The aim is the pressure at which Hf2WSiO8 (Pm) has a lattice parameter b of 2.9721 Å, within 0.0008 Å. Runs with PBEsol in VASP are used to find it. The available settings are limited to 0, 1.5, 3 and 4.5 GPa.

A first calculation at 0 GPa yields 2.9832 Å. It is known that pressure usually shortens the lattice parameters. The value so far being too high, 3 GPa was chosen next and gave 2.9724 Å. This is within the tolerance. The search ends after two runs.